Finding the strain along [010] under uniaxial stress that gives SbSI (Pnma) a desired band gap

Suppose we need the band gap of SbSI (Pnma) to be 2.21 eV, within 0.01 eV. Calculations with HSE06@PBE in GPAW tell us which strain along [010] under uniaxial stress achieves this. All structures were first relaxed with r2SCAN+D3(BJ) and then used as they were. Calculations are available only at the following settings: -1.2, 0, +1.2 and +2.4 %.

The search opens with a run at 0 %, which gives 2.30 eV. The value is too high, and the direction to move is not yet known, so a second run follows at +1.2 %. It yields 2.27 eV. The last step went the right way but not far enough, so we go on to +2.4 %, which gives 2.21 eV. This is close enough to 2.21 eV to end the search, which took three runs in total.

For reference, all of the runs discussed so far are collected in the following table in the order in which they were made.

```
strain (%)  band gap (eV)
0                    2.30
1.2                  2.27
2.4                  2.21
```